# Adjusting the pressure to set the lattice parameter a of NbV2Si6 (C222)

The task here is to find the pressure at which the lattice parameter a of NbV2Si6 (C222) comes to 4.5956 Å, within 0.0030 Å. We answer it by calculation with PBEsol in GPAW. We are restricted to the settings 0, 2, 4 and 6 GPa, since these are the only ones for which calculations can be run.

The search starts at 0 GPa, where the calculation gives 4.6494 Å. It helps here to recall that pressure usually shortens the lattice parameters. The value obtained so far is too high, so the next run uses 2 GPa, on the side this indicates, and yields 4.6315 Å. A straight line through the last two points meets the target at about 6.0 GPa. The nearest available setting, 6 GPa, yields 4.5976 Å. This is close enough to the target, and no further run is needed.